Which share of In replaced by Al gives InP (zinc blende) a linear thermal expansion coefficient at 300 K of 3.6 ×10⁻⁶/K, within 0.1 ×10⁻⁶/K, is determined here by calculations with PBEsol in VASP. Runs could be performed at 0, 25, 50, 75 and 100 % and at no other settings.

The first run, at 25 %, gives 4.1 ×10⁻⁶/K. Too high as it stands, the result leaves the direction open, so the next run is placed at 75 %. It gives 3.3 ×10⁻⁶/K. A straight line through the last two runs reaches the target at about 56 %. The nearest available setting is 50 %, which gives 3.7 ×10⁻⁶/K. That result is within the tolerance, and no further runs were needed.